The task is to pick, from 10 crystals of three elements, a crystal whose band gap is 4.3 eV, give or take 0.1 eV. Each candidate is calculated in turn with revPBE, using VASP. These calculations did not relax the structures themselves. The structures had already been relaxed with r2SCAN.

The following table gives the mean atomic mass of each candidate. These values are known before the search begins.

```
candidate  structure  mean atomic mass (u)
MoPb2O5         C2/m                    74
ScTaO4        Cmc2_1                    48
Ta4BC           I422                   124
In2Ge2O7       Fd-3m                    44
TaVO5           Cmmm                    45
Ge3PbTe4          Cm                   117
TiSi3O8           P3                    22
LaAuGe        P6_3mc                   136
Ge3SnTe4          Cm                   106
CaTiO3          Pnma                    27
```

Earlier calculations on crystals of three elements show a trend that guides our choice: crystals of this kind with a higher mean atomic mass mostly have a smaller band gap. We start with Ge3SnTe4, whose band gap comes out as 0.5 eV. Too low, so next comes TiSi3O8 with a lower mean atomic mass of 22 u, giving 4.3 eV. This falls within the tolerance, so the search is complete after two runs, and this crystal is our answer.